This section follows a search through 14 crystals that contain cadmium for a longitudinal speed of sound of 3.678 km/s, with a tolerance of 0.060 km/s, where each candidate was calculated in turn with r2SCAN in GPAW 26.7.0. The table below lists the mean nearest-neighbour distance of each candidate, as known from earlier calculations.

| candidate | structure | mean nearest-neighbour distance (Å) |
|---|---|---|
| Zn2Cd2SeS3 | P3m1 | 2.4165 |
| ZnCd3Te3S | Amm2 | 2.6430 |
| LiCdBi | half-Heusler | 2.9681 |
| CdZnS2 | P-4m2 | 2.3936 |
| Li6CdCl8 | Fm-3m | 2.5958 |
| CdAg2SiS4 | I-42m | 2.2977 |
| CdTe | wurtzite | 2.8330 |
| ZnCdHg2SeS3 | Pmm2 | 2.4658 |
| LiLaCdSb2 | Pmmm | 3.0311 |
| HgCdTe2 | P3m1 | 2.8380 |
| Cd3HgSeS3 | P3m1 | 2.5656 |
| CdS | wurtzite | 2.5415 |
| Cd4TeSeS2 | P3m1 | 2.6048 |
| ZnCdTe2 | I-42d | 2.6913 |

Since earlier results for crystals that contain cadmium mostly pair a larger mean nearest-neighbour distance with a lower longitudinal speed of sound, candidates were chosen with this in mind.

The first calculation, for LiLaCdSb2, gives a longitudinal speed of sound of 3.615 km/s.

The value is too low, which points to a crystal with a smaller mean nearest-neighbour distance, and LiCdBi, whose mean nearest-neighbour distance is 2.9681 Å, yields 3.069 km/s.

That LiCdBi moves the result away from the target shows that the mean nearest-neighbour distance is not the only factor at work, and the search carries on. To raise the value, the search moves to a smaller mean nearest-neighbour distance and takes ZnCdTe2 (2.6913 Å), which gives 3.523 km/s.

The two most recent results, joined by a straight line, point to a mean nearest-neighbour distance near 2.5968 Å, and Li6CdCl8, with 2.5958 Å the closest of those left, gives 4.693 km/s.

Drawing a straight line through the last two points gives a mean nearest-neighbour distance of roughly 2.6786 Å for the target, and the nearest remaining candidate, ZnCd3Te3S (2.6430 Å), yields 3.467 km/s.

A linear estimate from the two latest results places the target near a mean nearest-neighbour distance of 2.6349 Å, so Cd4TeSeS2, whose mean nearest-neighbour distance of 2.6048 Å is the closest among those remaining, is next. It gives 3.714 km/s.

The value is close enough to 3.678 km/s to identify this crystal as the one sought, after six runs.